**Screening crystals of three elements by minimum direct gap**

Here the search runs over 11 crystals of three elements. The aim is a minimum direct gap of 3.68 eV, within 0.05 eV, and each candidate is calculated separately with r2SCAN+rVV10 in VASP. The table below lists the mean nearest-neighbour distance of each candidate, as known from earlier calculations.

| candidate | structure | mean nearest-neighbour distance (Å) |
|---|---|---|
| SnPbO2 | P4mm | 2.225 |
| BiIO | Pnma | 2.516 |
| BiSI | Pnma | 2.806 |
| Na2PtH4 | I4/mmm | 1.878 |
| Cd4SeS3 | P-43m | 2.554 |
| HfSnO3 | cubic perovskite | 2.218 |
| HgSnS2 | R3m | 2.592 |
| HfSiC2 | P6_3mc | 1.963 |
| Zr3Ge3N8 | R3 | 1.893 |
| AlBiO3 | P3m1 | 1.998 |
| MgTiO3 | R3m | 1.872 |

Among crystals of three elements, a larger mean nearest-neighbour distance has mostly gone together with a smaller minimum direct gap in earlier results, and the search makes use of this. The search starts with SnPbO2. Its minimum direct gap is 2.01 eV. The value falls short, so we pick MgTiO3, whose mean nearest-neighbour distance is smaller at 1.872 Å. It yields 3.69 eV. The result meets the target of 3.68 eV within the tolerance, and this crystal is the one sought.